# Search among crystals that contain iridium for a target density of states near the Fermi level

Among 10 crystals that contain iridium, a crystal with a density of states near the Fermi level of 0.41 states/eV per atom, within 0.04 states/eV per atom, is sought. Calculations with WC in FLEUR MaX-R8.1 are carried out for one candidate after another. The structures used here were obtained beforehand by relaxation with r2SCAN. The following table gives the known mean atomic mass of each candidate.

| candidate | mean atomic mass (u) |
|---|---|
| IrGe (Pnma) | 132 |
| CuIr (Cmmm) | 128 |
| YIr5 (P6/mmm) | 175 |
| NiIrSi2 (Pmn2_1) | 77 |
| IrAs (NiAs type) | 134 |
| PtIrSiGe (Pm) | 122 |
| Al6Cu2Ir (P2/m) | 53 |
| Zr2Ir (I4/mcm) | 125 |
| AlCuIr (Imma) | 94 |
| CeIr5 (P6/mmm) | 184 |

The choice was guided by earlier results for crystals that contain iridium, in which the density of states near the Fermi level is mostly higher where the mean atomic mass is higher. The calculation for the first candidate, Al6Cu2Ir, yields 0.33 states/eV per atom. Since the value is too low, a candidate with a higher mean atomic mass is chosen. NiIrSi2 (77 u) gives 0.17 states/eV per atom. Contrary to the rule of thumb, NiIrSi2 lies further from the target. The mean atomic mass alone therefore does not decide the result, and the search goes on. A crystal with a higher mean atomic mass is required, as the last value is too low. AlCuIr, whose mean atomic mass is 94 u, yields 0.44 states/eV per atom. The target 0.41 states/eV per atom is thereby met, so this crystal was taken as the one looked for.